Finding the biaxial strain in the (0001) plane that gives AlInS3 (R3c) a chosen volume per atom

Which biaxial strain in the (0001) plane gives AlInS3 (R3c) a volume per atom of 20.06 Å³, within 0.05 Å³? We find out by calculation with SevenNet-0 in SevenNet 0.13.0. Only the settings -2, -1, 0, +1 and +2 % are open to us.

The search starts at 0 %, which gives 19.83 Å³. At this point the value is too low. A known fact helps here: stretching a crystal usually gives it more volume. It points the search toward +2 %. The value for +2 % is 20.29 Å³. Draw a straight line through the last two results. It meets the target near +1.0 %. We run the nearest setting, +1 %, and get 20.06 Å³. This meets the target within the tolerance. The search took three runs.